**Finding the strain along [001] under uniaxial stress that gives Mn2Fe2Ni5Pt (P4mm) a chosen uniaxial stress**

This search uses PBE in the unnamed code to find the strain along [001] under uniaxial stress at which Mn2Fe2Ni5Pt (P4mm) reaches a uniaxial stress of -0.451 GPa within 0.090 GPa. Only a fixed set of settings is available for the runs, namely -1, -0.5, +0.5 and +1 %.

We begin at +0.5 % and obtain 0.451 GPa.

The result so far is too high. Since more stretching needs more tensile stress, the next setting should lie on the side that corrects this, so we ran -0.5 %, which gave -0.436 GPa. This meets the target within the tolerance, and the search stops here. All together, two runs were made.